Which of 9 crystals that contain chromium has a maximum zone-centre phonon frequency without LO shift of 544.43 cm⁻¹, within 30.00 cm⁻¹? I calculate the maximum zone-centre phonon frequency without LO shift with PBE in VASP, one candidate at a time. Earlier calculations give the mean nearest-neighbour distance for each candidate, as listed here.

| candidate | mean nearest-neighbour distance (Å) |
|---|---|
| MnCrB8 (C2/m) | 1.7916 |
| CrCo2Si (Heusler) | 2.4386 |
| TiCrC2 (P4/mmm) | 2.0828 |
| TiCrN2 (P4/mmm) | 2.0906 |
| MnCrTe2 (P4/mmm) | 2.8676 |
| K3Cr2CuO8 (P-3m1) | 1.9377 |
| CrFeO3 (R-3) | 1.9409 |
| LuCrO3 (R-3c) | 2.0060 |
| CrAgTe2 (R3m) | 2.7432 |

I choose the candidates using a trend from earlier results: among crystals that contain chromium, the maximum zone-centre phonon frequency without LO shift is mostly lower where the mean nearest-neighbour distance is larger. For K3Cr2CuO8, the first candidate, I get a maximum zone-centre phonon frequency without LO shift of 947.82 cm⁻¹. This is too high, so I take a crystal with a larger mean nearest-neighbour distance next: CrCo2Si, whose mean nearest-neighbour distance is 2.4386 Å. It gives 305.74 cm⁻¹. Since the value is too low, I move to TiCrN2, whose mean nearest-neighbour distance is smaller at 2.0906 Å. The result is 531.39 cm⁻¹. That fits 544.43 cm⁻¹ within the tolerance, and the search ends after three runs.